Searching among crystals of space group P4/mmm for a target transverse speed of sound

Which of 10 crystals of space group P4/mmm has a transverse speed of sound of 1.50 km/s, within 0.08 km/s? To answer this, candidates are calculated one after another with PW91 in SIESTA. The candidates and their known mean atomic masses are listed in the table.

| candidate | mean atomic mass (u) |
|---|---|
| Sr2NbSnO6 | 48 |
| Ba2SnPbO6 | 70 |
| FeCu | 60 |
| GaH2F | 23 |
| LaZnPt2 | 149 |
| ScH2F | 16 |
| LuAlIn2 | 108 |
| LuGaIn2 | 119 |
| PdIr | 149 |
| LiLaAg2 | 90 |

The choice was guided by earlier results for crystals of space group P4/mmm, among which those with a higher mean atomic mass mostly have a lower transverse speed of sound. FeCu is calculated first, with a result of 2.53 km/s. Because this is too high, we move to a higher mean atomic mass and calculate LuGaIn2, whose mean atomic mass is 119 u. This gives 1.69 km/s. The result is above the target, so we choose a crystal with a higher mean atomic mass, namely LaZnPt2 (149 u). It gives 1.47 km/s. The result matches the target of 1.50 km/s within the tolerance, so this crystal is the one sought.